Goal: find which of 14 crystals that contain fluorine has a volume per atom of 17.4 Å³, within 0.3 Å³. We calculate the volume per atom one candidate at a time with PBE in VASP 6.6.1.

Known beforehand for all candidates, the mean atomic mass is:

| candidate | mean atomic mass (u) |
|---|---|
| Al3Si2F (P-3m1) | 26.02 |
| ScZnF2 (P4/mmm) | 37.08 |
| Y2Ta2F (P-6m2) | 111.74 |
| InH2F3 (P6/mmm) | 28.97 |
| ZrTlF3 (cubic perovskite) | 70.52 |
| SiF2 (Pnnm) | 22.03 |
| MgTeF6 (P4/mmm) | 33.24 |
| CuPd2F (I4/mmm) | 73.85 |
| ZrIn2F6 (P4/mmm) | 48.32 |
| LaF5 (F-43m) | 38.98 |
| Y2Si2F (P-3m1) | 50.60 |
| PbF6 (Im-3m) | 45.88 |
| Ba2SnF6 (Fm-3m) | 56.37 |
| Hf6F (P-31m) | 155.71 |

The choice follows a trend from earlier results: in crystals that contain fluorine, the mean atomic mass and volume per atom mostly rise together, so a higher mean atomic mass points to a larger volume per atom.

1. ScZnF2 goes first, with a volume per atom of 14.1 Å³.
2. Since the value is too low, we try ZrTlF3, which has a higher mean atomic mass (70.52 u). Result: 17.5 Å³.

This is the crystal we want, and the search ends.